**Finding the biaxial strain in the (0001) plane that gives NaS (P6_3/mmc) the wanted minimum direct gap**

So here's the problem: for NaS (P6_3/mmc), what biaxial strain in the (0001) plane gives a minimum direct gap of 1.149 eV, to within 0.006 eV? We'll work it out with LDA calculations in FLEUR. Just so it's clear, the relaxation of the structures was done earlier, with PBEsol. We can only run the calculation at a fixed set of settings, namely 0, +1, +2 and +3 %.

Our first setting is 0 %, and it gives 1.106 eV.

So the opening run was at the edge of the range, and it gave too low a value. There is no room to go further out, which means every remaining candidate is on one side. We take +1 % next and get 1.150 eV.

Since this is within the tolerance of the target value, there is no need for another run.

Interpolating between the runs, we'd hit exactly 1.149 eV at about +0.98 %.